At which share of Ge replaced by Si does the density of NdMn6Ge6 (P6/mmm) reach 6.42 g/cm³, within 0.07 g/cm³? I ran PBE calculations in VASP 6.6.1 to find out. For this check, the available settings are 0, 16.7, 50 and 83.3 %, so the answer has to come from one of those.

At 50 % the result is 7.04 g/cm³.
The value is above the target, but one run says nothing about the slope. A second run at 16.7 % gives 7.61 g/cm³.
The last two runs, joined by a straight line, hit the target at roughly 86 %. 83.3 % is the nearest setting I can use, and it gives 6.47 g/cm³.
Done. At 83.3 % the result is 6.47 g/cm³, within range of 6.42 g/cm³, after three runs.

The table below lists every run so far, oldest first.

| share replaced (%) | density (g/cm³) |
|---|---|
| 50 | 7.04 |
| 16.7 | 7.61 |
| 83.3 | 6.47 |